Tuning the minimum direct gap of LaYO3 (P3m1) by biaxial strain in the (11-20) plane

To establish the biaxial strain in the (11-20) plane at which the minimum direct gap of LaYO3 (P3m1) equaled 6.17 eV to within 0.01 eV, a series of B3LYP calculations was run in Quantum ESPRESSO. Prior to these calculations, the structures were relaxed with PBE. Only the settings -3.6, -2.4, -1.2 and 0 % were available for the calculations.

The search began at -1.2 %, which gave 6.34 eV. With the value above the target and only one run available, the direction was unknown. A second run at 0 % gave 6.39 eV. The previous step moved away from the target. A run on the opposite side, at -2.4 %, yielded 6.26 eV. A linear estimate from the last two runs placed the target near -4.1 %. The run at -3.6 %, the closest available setting, yielded 6.17 eV. The target of 6.17 eV was thus met within the tolerance, and no further runs were made.